## Crystals of the WC type screened for a given mean nearest-neighbour distance

The task was to find which of 14 crystals of the WC type had a mean nearest-neighbour distance of 2.46 Å, within 0.05 Å. The mean nearest-neighbour distance was calculated with PET-OMAD-S in UPET 0.3.1 for one candidate at a time. The known mean atomic mass of each candidate is given below.

\begin{tabular}{lr}
\hline
candidate & mean atomic mass (u) \\
\hline
ZrSe & 85 \\
LaY & 114 \\
MgPt & 110 \\
NbN & 53 \\
NbSe & 86 \\
MoB & 53 \\
YSc & 67 \\
PbSb & 164 \\
TiS & 40 \\
MgZn & 45 \\
ZrTi & 70 \\
InP & 73 \\
TiTa & 114 \\
YNb & 91 \\
\hline
\end{tabular}

The choice of the next candidate followed earlier results for crystals of the WC type, in which a higher mean atomic mass was mostly accompanied by a larger mean nearest-neighbour distance.

1. The calculation for the first candidate, MgPt, gave 2.70 Å.
2. The result was above the target, and we moved to a lower mean atomic mass with YNb (91 u), which gave 3.17 Å.
3. Against expectation from the rule of thumb, the value for YNb moved away from the target, so other factors besides mean atomic mass played a part. The search was continued. Since the value was too high, the next candidate had a lower mean atomic mass. This was TiS, with a mean atomic mass of 40 u, and it gave 2.45 Å.

That result matched 2.46 Å within the tolerance, so the search stopped after three runs.